# Target bulk modulus for YIr (CsCl type): search over share of Ir replaced by Cu

At which share of Ir replaced by Cu does the bulk modulus of YIr (CsCl type) reach 71.13 GPa, within 2.00 GPa? We answer this with PET-OMAD-S calculations in UPET 0.3.1. Only the settings 25, 50, 75 and 100 % can be computed, and the search is restricted to them.

The first run, at 25 %, gives 117.68 GPa. Run one was made at the edge of the available settings. Its value was too high, which leaves settings on one side only. Setting 50 % comes next and gives 103.31 GPa. Right direction, not far enough: we move on to 100 % and obtain 72.36 GPa. With 72.36 GPa at 100 %, the target of 71.13 GPa is met after three runs.